The aim is to find the strain along [001] under uniaxial stress at which Al2Ga2GeO8 (C2/m) attains a uniaxial stress of -3.0 GPa, to within 0.5 GPa. Calculations with PBE in VASP provide the answer. Runs are available at -2.4, -1.2, +1.2 and +2.4 % and at no other settings.

We begin at +1.2 % and obtain 2.6 GPa. The value so far is too high. Since more stretching needs more tensile stress, the search moves to -2.4 %, which gives -5.4 GPa. The two most recent runs define a straight line that meets the target at about -1.3 %. The run at -1.2 %, the nearest available setting, gives -2.7 GPa. The value now falls within the tolerance, which ends the search after three runs.